A search for a wanted maximum zone-centre phonon frequency without LO shift among crystals that contain tin

The task is to find, among 14 crystals that contain tin, a crystal with a maximum zone-centre phonon frequency without LO shift of 772.91 cm⁻¹. The tolerance is 20.00 cm⁻¹. The calculations use MACE-MPA-0 in MACE, one candidate at a time. The table below lists the mean atomic mass of each candidate. These values are already known.

\begin{tabular}{lr}
\hline
candidate & mean atomic mass (u) \\
\hline
Ag2WSnS6 (R3) & 71.1 \\
Mg4SiSnO8 (F-43m) & 26.6 \\
CoCu2AuSn4 (P2/m) & 107.2 \\
SnPTe3 (P2\_1/c) & 106.5 \\
Zn3Sn2Se4S (Cm) & 78.2 \\
Zr3Sn3P5N3 (P-6) & 59.0 \\
Cd2Sn2SeS3 (Pm) & 79.7 \\
Co2Sn3 (P-4c2) & 94.8 \\
Sr2Zr3SnO9 (P4/mmm) & 47.4 \\
ZnGa2SnO6 (P-6m2) & 42.0 \\
YTlSn2O6 (I-42m) & 62.7 \\
Li2ZnSnS4 (I-4) & 40.8 \\
MgCd2Sn3O6 (P3m1) & 58.4 \\
LiMgSn (P6\_3/mmc) & 50.0 \\
\hline
\end{tabular}

Earlier results for crystals that contain tin help here. In them, mean atomic mass and maximum zone-centre phonon frequency without LO shift mostly move in opposite directions. The choice of candidate follows from this.

First, Co2Sn3 is calculated. Its maximum zone-centre phonon frequency without LO shift is 228.84 cm⁻¹.

The result is too low. The search moves to a lower mean atomic mass. The next candidate is Li2ZnSnS4, at 40.8 u. It yields 358.51 cm⁻¹.

This result is too low. A crystal with a lower mean atomic mass is tried next. That is Mg4SiSnO8, with a mean atomic mass of 26.6 u. It gives 754.98 cm⁻¹.

This is within the tolerance of the target. This crystal is the one we were looking for.